The maximum zone-centre phonon frequency without LO shift is calculated with GFN1-xTB in tblite 0.8.0 for one candidate at a time, until one of 10 crystals of space group Pm gives 418.5 cm⁻¹ within 20.0 cm⁻¹.

From previous calculations, the mean nearest-neighbour distance is available for each candidate. These values are given below.

```
candidate   mean nearest-neighbour distance (Å)
Si5GeN8                                   1.774
HfTi5C3N3                                 2.083
Al2Ga2SbP3                                2.420
AlGa5As6                                  2.472
Al2Ga2As3P                                2.410
Si5SnN8                                   1.766
Si5PbN8                                   1.781
Al6As5P                                   2.397
Ge3Sn4Pb                                  2.588
Si5Ge6Sn                                  2.463
```

Earlier results for crystals of space group Pm show that those with a larger mean nearest-neighbour distance mostly have a lower maximum zone-centre phonon frequency without LO shift. This is used to guide the choice of candidates.

Si5SnN8 is calculated first, giving 931.2 cm⁻¹. Too high. A larger mean nearest-neighbour distance is chosen next, that of Al2Ga2As3P (2.410 Å), which yields 386.1 cm⁻¹. The linear estimate based on the last two results is a mean nearest-neighbour distance of 2.372 Å. Al6As5P, with 2.397 Å, is the closest candidate left, and 405.8 cm⁻¹ is obtained. The search among the crystals ends here, since this one fulfils the condition.